For Cd2TeO (P3m1), the pressure giving a density of 6.5 g/cm³, with a tolerance of 0.1 g/cm³, was searched for. The calculations were carried out at the PET-OMat-S level using UPET. Calculations can be performed only at the following settings: 0, 1, 2 and 4 GPa.

Initially, 0 GPa was used, and 6.0 g/cm³ was obtained. A value that is too low has been obtained up to this point. Since pressure raises the density, the setting 2 GPa is selected next, and the result is 6.3 g/cm³. The last two results, joined by a straight line, place the target at about 3.3 GPa. At 4 GPa, the nearest setting available, 6.5 g/cm³ was obtained. The target of 6.5 g/cm³ is thus met within the tolerance, and the search is ended after three runs.